Among 11 films with (10-10) faces, we look for one with a density of states near the Fermi level of 0.91 states/eV per atom, within 0.03 states/eV per atom. The density of states near the Fermi level is calculated for one candidate at a time with LDA in the unnamed plane-wave code.

For each of the candidates, the mean nearest-neighbour distance is known from previous calculations:

| candidate | crystal structure | film | mean nearest-neighbour distance (Å) |
|---|---|---|---|
| MnNiS2(10-10) | R-3m | 3.8 Å | 2.1083 |
| Ti(10-10) | – | 13 Å, Ti at the surface | 2.6265 |
| Cd3NiO4(10-10) | – | 12 Å, Ni at the surface | 2.0206 |
| CoRe3(10-10) | P6_3/mmc | 13.8 Å | 2.5901 |
| WMo2(10-10) | CdI2 type | 3.8 Å | 2.4227 |
| BaMg2(10-10) | P6_3/mmc | 11.2 Å | 3.2477 |
| Ta3Nb2N5(10-10) | – | 7 Å, Nb at the surface | 2.0619 |
| NbMnGe(10-10) | P-62m | 5.5 Å | 2.4842 |
| Ti4Ta(10-10) | – | 13 Å, Ta at the surface | 2.6632 |
| Nb2CN(10-10) | R-3m | 3.6 Å | 2.0478 |
| YTaC2(10-10) | R-3m | 3.8 Å | 1.9457 |

Earlier results for films with (10-10) faces show that those with a larger mean nearest-neighbour distance mostly have a higher density of states near the Fermi level as well. This trend guides the choice among the candidates.

The calculation for Nb2CN(10-10), the first candidate, gives 0.52 states/eV per atom. To bring the value up toward the target, we take CoRe3(10-10), with a larger mean nearest-neighbour distance of 2.5901 Å. Its result is 0.93 states/eV per atom. The target of 0.91 states/eV per atom has now been reached closely enough, and this crystal ends the search after two runs.